Calculations with PBEsol in VASP are used to determine the thickness of a film with (11-20) faces at which the band gap of CdS (wurtzite) equals 1.885 eV, within 0.030 eV. The settings at which a calculation may be performed are restricted to 4.1, 6.2, 8.3 and 10.3 Å.

The first run, at 6.2 Å, gives 2.039 eV. The value exceeds the target, but one run does not show which way to go. A further run at 8.3 Å is made, and 1.870 eV is obtained. The target of 1.885 eV is thus met within the tolerance, and the search is complete after two runs.